Task: tune the share of Si replaced by Ga until Si2GeSn (P3m1) has a lattice parameter a of 4.1166 Å, within 0.0020 Å. All runs are GFN1-xTB in tblite 0.8.0. The available settings are limited to 0, 5.56, 12.5 and 25 %, and the answer must be sought among these.

The first run, at 5.56 %, gives 4.0849 Å. Below target. A second run at 0 % should show the direction. It gives 4.0770 Å. A straight line through the last two runs hits the target at about 27.9 %. The nearest available setting is 25 %, which gives 4.1154 Å. Good enough. At 25 % the result is 4.1154 Å, so we stop here after three runs.